The question here is at which thickness of a film with (001) faces the density of states near the Fermi level of IrMo (Pmma) reaches 0.775 states/eV per atom, within 0.010 states/eV per atom. We answer it with r2SCAN calculations in VASP. Only the following settings are available for runs: 4.8, 9.6, 14.4 and 19.2 Å.

Running at 4.8 Å first, we obtain 1.055 states/eV per atom. With the first run at the end of the range already too high, every remaining candidate lies on one side. The workflow picks 9.6 Å and obtains 0.913 states/eV per atom. We keep going the same way, now to 19.2 Å, since the last step did not reach the target. The result is 0.770 states/eV per atom. This is within the tolerance of the target, so the search stops here.

The runs described above are collected below in the order they were made.

| thickness (Å) | DOS within 0.2 eV of the Fermi level (states/eV per atom) |
|---|---|
| 4.8 | 1.055 |
| 9.6 | 0.913 |
| 19.2 | 0.770 |